V2SiS2N2 (P-6m2): finding the biaxial strain in the (0001) plane that gives the wanted density

The task: find the biaxial strain in the (0001) plane at which V2SiS2N2 (P-6m2) has a density of 4.54 g/cm³, within 0.01 g/cm³. We use PBE in VASP for each run. Only a fixed set of settings can be run: -2.4, -1.6, -0.8 and 0 %.

The first run, at 0 %, gives 4.51 g/cm³.

With the value too low, we look to what we know: stretching a crystal usually lowers its density. This points to −0.8 %, which gives 4.56 g/cm³. The target of 4.54 g/cm³ is bracketed by −0.8 % and 0 %, which are neighbouring settings. Both results still fall outside the tolerance. We report −0.8 % as the closest, with 4.56 g/cm³. If we draw a straight line between the two results, the target sits at about −0.48 %.